Target: a volume per atom of 12.517 Å³ for Ba2Sc4ZrHfO12 (Pm), within 0.050 Å³. I vary the pressure and calculate with PBEsol, using Quantum ESPRESSO 7.5. Only 0, 4, 8 and 16 GPa can be computed, so I stay with those.

I start at 16 GPa. It gives 11.510 Å³. I need to correct a value that is too low. Given that pressure lowers the volume per atom, the setting to try is 8 GPa. It yields 11.947 Å³. A straight line through the last two runs reaches the target at about −2.4 GPa. The nearest setting available is 0 GPa, which gives 12.485 Å³. That is within the tolerance, so I stop here.